At what share of S replaced by Se does the mean nearest-neighbour distance of Bi3SbTe3S3 (Cm) reach 2.8077 Å, within 0.0030 Å? We answer this with PET-MAD-S 1.6+D3(BJ) calculations in UPET 0.3.1. Only a fixed set of settings can be run: 0, 33.3, 66.7 and 100 %.

We start at 66.7 %. The result is 2.8842 Å. We are above the target, but one run gives no direction. The second run, at 100 %, gives 2.9068 Å. The last change went the wrong way. So we switch sides and run at 0 %. The result is 2.8059 Å. That falls within the tolerance. We are done after three runs. An interpolation between the runs puts exactly 2.8077 Å at roughly 1.5 %.